At which share of As replaced by N does BAs (wurtzite) attain a mean nearest-neighbour distance of 2.07 Å, within 0.03 Å? The question was addressed by a series of PBEsol calculations in the unnamed plane-wave code. Of all conceivable settings, runs are possible only at 0, 33.3, 50, 83.3 and 100 %.

An initial calculation at 33.3 % resulted in 1.74 Å.

A value below the target was obtained, and one run alone gives no direction, so 50 % was tried next, with the result 1.71 Å.

The step was in the wrong direction. A run at 0 %, on the other side, resulted in 2.06 Å.

This is within the tolerance of the target, and the search was ended after three runs.